## Screening crystals that contain platinum for a given net spin moment per atom

The question here is which of 8 crystals that contain platinum has a net spin moment per atom of 1.6 μB, within 0.1 μB. The net spin moment per atom was calculated with PW91 in SIESTA 5.4.2, for one candidate at a time. All structures were taken from an earlier relaxation with PBE. The table below gives the density of states near the Fermi level for each candidate, as obtained in earlier calculations.

| candidate | DOS within 0.2 eV of the Fermi level (states/eV per atom) |
|---|---|
| Ni3Pt (Cu3Au type) | 1.560 |
| MnFePt2 (Pmmm) | 0.742 |
| FePt2Ir (Heusler) | 1.231 |
| FeNiPdPt (Pmmm) | 0.796 |
| Ni2Pd2Pt3 (R3m) | 1.662 |
| MnFe6Pt (Cmmm) | 0.863 |
| FePt (WC type) | 0.899 |
| NiPt (R-3m) | 1.529 |

Earlier results for crystals that contain platinum show that those with a higher density of states near the Fermi level mostly have a smaller net spin moment per atom. We use this to guide the choice of candidates. A first calculation for NiPt gives 0.5 μB. Since the result is too low, we moved to a lower density of states near the Fermi level and calculated FePt (0.899 states/eV per atom), obtaining 1.6 μB. This crystal therefore meets the requirement, and no further candidates need to be calculated.